**Finding a wanted volume per atom among crystals that contain phosphorus**

Among 9 crystals that contain phosphorus, I searched for one with a volume per atom of 16.1 Å³, within 0.8 Å³. The calculations used vdW-DF-cx in SIESTA, one candidate per run. Below is the mean atomic mass of each candidate, known before the search.

```
candidate   structure  mean atomic mass (u)
BaPbPI           Pmm2                   126
ZrPCl           P-4m2                    53
Al3PN2           P3m1                    23
Ga2In2AsP3       Amm2                    67
K4HgP2           R-3m                    60
CrPC             R-3m                    32
CdGeP2          I-42d                    62
MoP2           Cmc2_1                    53
Al3AsPN          P3m1                    33
```

For crystals that contain phosphorus, earlier results link the two properties. Those with a higher mean atomic mass mostly have a larger volume per atom. I picked candidates on that basis.

I started with CdGeP2, which gives 23.0 Å³.

The result is above the target. I moved to a crystal with a lower mean atomic mass, CrPC with 32 u. It comes out at 10.8 Å³.

Too low, so I picked ZrPCl, whose mean atomic mass is higher at 53 u. Its result is 21.2 Å³.

The value is too high. Next came Al3AsPN, with a lower mean atomic mass of 33 u. That gives 18.0 Å³.

I stopped the search after four runs without a match. We were aiming for 16.1 Å³. The results and the search rule put the wanted mean atomic mass between 32 u and 33 u. No candidate left untried has a mean atomic mass in that window. The closest was Al3AsPN, with 18.0 Å³.